Calculations with PBEsol in Quantum ESPRESSO were performed for one candidate at a time, in order to identify among 11 crystals that contain copper one whose Grüneisen parameter is 0.8, within 0.1. For each candidate, the formation energy is known from previous calculations and is shown in the table below.

```json
[
  {"candidate": "MgZnCu2 (Heusler)", "formation energy (eV/atom)": -0.09},
  {"candidate": "Cu3Au (Cu3Au type)", "formation energy (eV/atom)": -0.05},
  {"candidate": "AlCu3 (Fm-3m)", "formation energy (eV/atom)": -0.18},
  {"candidate": "YIn2Cu3O6 (C2/m)", "formation energy (eV/atom)": -1.57},
  {"candidate": "YCu2Pb (Heusler)", "formation energy (eV/atom)": -0.21},
  {"candidate": "Al2CuAu (P2/m)", "formation energy (eV/atom)": -0.21},
  {"candidate": "SrCu2Si2 (I4/mmm)", "formation energy (eV/atom)": -0.40},
  {"candidate": "ScCu (CsCl type)", "formation energy (eV/atom)": -0.28},
  {"candidate": "CuPd (CsCl type)", "formation energy (eV/atom)": -0.11},
  {"candidate": "TiGaCu2 (Heusler)", "formation energy (eV/atom)": -0.28},
  {"candidate": "ScInCu2 (Heusler)", "formation energy (eV/atom)": -0.36}
]
```

The selection was guided by earlier results for crystals that contain copper, in which a higher formation energy is mostly accompanied by a larger Grüneisen parameter.

The calculation for YCu2Pb, taken first, gave 2.1.

A crystal with a lower formation energy was needed after this high value, and YIn2Cu3O6, at -1.57 eV/atom, was calculated, giving 0.3.

As the value fell short of the target, SrCu2Si2, whose formation energy is higher at -0.40 eV/atom, was calculated next and gave 1.6.

The search for a crystal with a target of 0.8 ended without success. It was inferred from the results and from the guiding rule that the formation energy of such a crystal should lie between -1.57 eV/atom and -0.40 eV/atom. No untried candidate was available in this range, and the closest result recorded was YIn2Cu3O6's, at 0.3.